Task: among 13 crystals that contain cadmium, identify one whose band gap is 0.882 eV to within 0.200 eV. The band gap is obtained with r2SCAN+rVV10 calculations in VASP 6.6.1, one crystal at a time. All structures were first relaxed using PBEsol.

Known values of mean atomic mass for the candidates:

```
candidate   structure  mean atomic mass (u)
MgIn4CdO8       F-43m                 51.71
MgCdTe2            Cm                 97.98
Cd2TeSe         P-4m2                107.85
ZnCdO2         Pmc2_1                 52.45
SrCd2Sb2        P-3m1                111.19
Cd5HgSe3S3         Cm                 91.31
CdPbTeSe          R3m                131.55
AlCd3Ir3As       Pmm2                126.97
CdSO4            Cmcm                 34.74
AlCd3Pt3As       Pmm2                128.05
Cd2Au3           C2/m                163.15
MgCdTe2         I-42d                 97.98
ZnAl4CdO8       F-43m                 29.55
```

Earlier results suggest that, for crystals that contain cadmium, a higher mean atomic mass usually comes with a smaller band gap, so we choose accordingly.

Candidate 1 is CdPbTeSe, with a band gap of 0.271 eV. Below target, so the next candidate has a lower mean atomic mass. This is SrCd2Sb2, at 111.19 u, giving 0.360 eV. The value is too low. Moving to a lower mean atomic mass, MgCdTe2 (Cm) (97.98 u) gives 2.042 eV. A straight line through the last two results puts the target at a mean atomic mass of about 107.09 u. Of those left, Cd2TeSe is nearest (107.85 u) and gives 0.930 eV. This is the crystal we were looking for, so the search ends here.